Search among crystals with the zinc-blende structure for a crystal with a given density

We search 12 crystals with the zinc-blende structure for a density of 2.35 g/cm³, within 0.08 g/cm³, with one PET-OMat-S+D3(BJ) calculation in UPET per candidate.

Each candidate's mean atomic mass, already known, is listed in the table.

```
candidate  mean atomic mass (u)
HfC                       95.25
ZrC                       51.62
InSb                     118.29
GaSb                      95.74
GaAs                      72.32
ZnSe                      72.18
CdSe                      95.69
TiC                       29.94
CsF                       75.95
AlP                       28.98
AlAs                      50.95
GaP                       50.35
```

The choice uses the trend found earlier for crystals with the zinc-blende structure: a higher mean atomic mass mostly comes with a higher density. We start with AlAs, whose density comes out as 3.71 g/cm³. Too high. The next candidate has a lower mean atomic mass: TiC, at 29.94 u, gives 3.84 g/cm³. Contrary to the rule of thumb, the result moved away from the target with TiC. Factors other than the mean atomic mass play a role, and we go on. Being too high, the result calls for a lower mean atomic mass. AlP, with 28.98 u, gives 2.38 g/cm³. This crystal matches the target of 2.35 g/cm³ within tolerance and is the one sought, found after three runs.